ScH2 (fluorite): tuning the minimum optical phonon frequency through the biaxial strain in the (001) plane

The question is this. At which biaxial strain in the (001) plane does the minimum optical phonon frequency of ScH2 (fluorite) reach 936 cm⁻¹, within 3 cm⁻¹? Calculations with r2SCAN in VASP will answer it. The choice of setting is limited. A run can be made at 0, +1, +2 and +3 % only.

A first calculation at 0 % yields 997 cm⁻¹. The value from the first run is too high. That run used the outermost setting, so nothing lies further in that direction. We therefore turn to +1 %, and obtain 978 cm⁻¹. Drawing a straight line through the last two points, we expect the target near +3.2 %. The run at +3 %, the nearest setting, gives 937 cm⁻¹. This lies within the tolerance of the target, so the search ends.